Among 10 crystals of space group R3, a crystal is sought whose band gap is 4.92 eV, to within 0.20 eV. For this purpose the band gap is calculated candidate by candidate with PBEsol using FLEUR. Values of the mean atomic mass, known beforehand for every candidate, are collected in the following table.

| candidate | mean atomic mass (u) |
|---|---|
| Sc3AlO6 | 25.78 |
| Lu2InSbO6 | 68.25 |
| LuAl3O6 | 35.19 |
| Mn3FeSi4 | 41.62 |
| Co3IrSi3Ge | 65.74 |
| Al3GaO6 | 24.67 |
| Y3AlO6 | 38.97 |
| Lu2AlGaO6 | 54.26 |
| LuGaO3 | 58.54 |
| MnCr3Si4 | 40.41 |

Among crystals of space group R3, earlier results indicate that the band gap is mostly smaller where the mean atomic mass is higher. The candidates are selected with this in mind. The calculation is first performed for Y3AlO6, yielding a band gap of 4.58 eV. A crystal with a lower mean atomic mass is needed because the last value is too low. The choice falls on LuAl3O6 (mean atomic mass 35.19 u), which gives 5.04 eV. With this, the crystal that was sought has been found.